# Setting the biaxial strain in the (0001) plane for a target density of states near the Fermi level in NbS2 (CdI2 type)

We look for the biaxial strain in the (0001) plane that gives NbS2 (CdI2 type) a density of states near the Fermi level of 0.63 states/eV per atom, within 0.01 states/eV per atom, using PBE+D3(BJ) calculations in VASP. The available runs cover 0, +1, +2 and +3 % and nothing in between.

A first run at 0 % returns 0.54 states/eV per atom.

With the first run at an extreme setting already falling short, the search can move in one direction only. It continues with +2 % and obtains 0.63 states/eV per atom.

This result falls inside the tolerance, and the search stops here.